The aim here is to find the share of Si replaced by Ge that gives Si (P6_3/mmc) a volume per atom of 23.8 Å³ within 0.2 Å³. All calculations were done with rev-vdW-DF2 in CP2K. Only 0, 25, 50, 75 and 100 % can be used as settings.

Starting at 75 %, I obtain 23.1 Å³. The value is too low. Since one run alone does not indicate the direction, I tried 50 % next and obtained 22.1 Å³. A straight line through the last two runs reaches the target at about 92 %. The nearest available setting is 100 %, which gives 24.2 Å³. The neighbouring settings 75 % and 100 % give results on either side of the target of 23.8 Å³, and no setting between them is available. Neither result lies within the tolerance. The closest is 100 %, with 24.2 Å³, and a straight line through both results meets the target near 91 %.